The biaxial strain in its plane is to be found at which Nb2ReMoSeS7 (single layer) has a film height of 3.231 Å, within 0.006 Å. Calculations are done with PET-MAD-S 1.6 in UPET 0.3.1. The available settings are limited to -1.5, 0, +1.5 and +3 %.

A first run at 0 % gives 3.275 Å. Too high. Since one run does not show which way to go, -1.5 % is tried next and gives 3.316 Å.

A straight line through the two latest results meets the target at about +1.6 %. The setting +1.5 % is taken as nearest and gives 3.233 Å. The target is reached within the tolerance, and the search is stopped.

All runs described above are listed below in the order in which they were made.

```
strain (%)  height (Å)
0                3.275
-1.5             3.316
1.5              3.233
```